Which of 8 crystals that contain oxygen has a minimum direct gap of 5.2 eV, within 0.1 eV? We calculate the minimum direct gap candidate by candidate with r2SCAN in the unnamed code. The following table gives the formation energy of the candidates, as obtained in earlier calculations.

| candidate | structure | formation energy (eV/atom) |
|---|---|---|
| Y2O3 | R-3c | −3.84 |
| YNbO4 | P2_1 | −3.37 |
| SrTiAl2O6 | I-42m | −3.08 |
| SnO2 | Pbcn | −1.85 |
| Li8Te3O | Pm-3m | −1.21 |
| LiTa2AgO6 | R3 | −2.56 |
| AlBiO3 | R-3 | −2.27 |
| Sc2AlInO6 | P-6m2 | −3.10 |

Among crystals that contain oxygen, a higher formation energy has mostly gone together with a smaller minimum direct gap in earlier results, and the search makes use of this.

We begin with SrTiAl2O6 and find 2.0 eV.

The result lies below the target. We move to a lower formation energy and choose Y2O3 (−3.84 eV/atom), which yields 5.2 eV.

The value meets the target of 5.2 eV within the tolerance, so this crystal is the one we want.